The strain normal to the plane of CoNi3 (Cmmm) is to reach -0.668 %, within 0.200 %, by choice of the biaxial strain in the (001) plane. Runs use MEAM in LAMMPS 22 Jul 2025. Runs are possible only at the following settings: -2, -1, +1 and +2 %.

A first run at +2 % yields -1.370 %.
The value so far is too low. Since a crystal that is stretched in a plane usually gets thinner across it, the next run uses -1 %, which gives 0.813 %.
The last two runs, joined by a straight line, put the target at about +1.0 %. The run at +1 %, nearest available, gives -0.727 %.
This is within the tolerance. The search is complete after three runs.